Selecting among crystals of four elements by their band gap

We searched 10 crystals of four elements for a band gap of 0.56 eV (within 0.10 eV). The band gap of each candidate was computed in turn with PBE in the unnamed code. For reference, the table below lists the formation energy of each candidate, taken from earlier calculations.

| candidate | structure | formation energy (eV/atom) |
|---|---|---|
| AlGa2Sb2As | P3m1 | −0.2184 |
| Y2TaNbO8 | P1 | −3.1244 |
| AlGaSbAs | I2_12_12_1 | −0.2763 |
| Zr2HfTiO8 | Amm2 | −3.2431 |
| Al3Ga2InN6 | P1 | −0.7901 |
| La4ZrHf3O14 | R-3m | −3.5209 |
| CaZr2PbO6 | P4/mmm | −2.7731 |
| Al4SbAs2P | P-42m | −0.4069 |
| ZrHf2CN2 | C2 | −1.5010 |
| BaSrGe2O6 | P4/mmm | −2.1078 |

Among crystals of four elements, a higher formation energy has mostly gone together with a smaller band gap in earlier results. This trend guides which candidate we try next.

Calculating AlGa2Sb2As first, we find a band gap of 0.00 eV. To bring the result up, we pick a crystal with a lower formation energy, namely Al3Ga2InN6 (−0.7901 eV/atom), and obtain 2.23 eV. The last two results, joined by a straight line, suggest a formation energy of about −0.3620 eV/atom. Among the remaining crystals, Al4SbAs2P with −0.4069 eV/atom is closest. Its result is 0.65 eV. The result falls within the tolerance, so this is the crystal the search was after.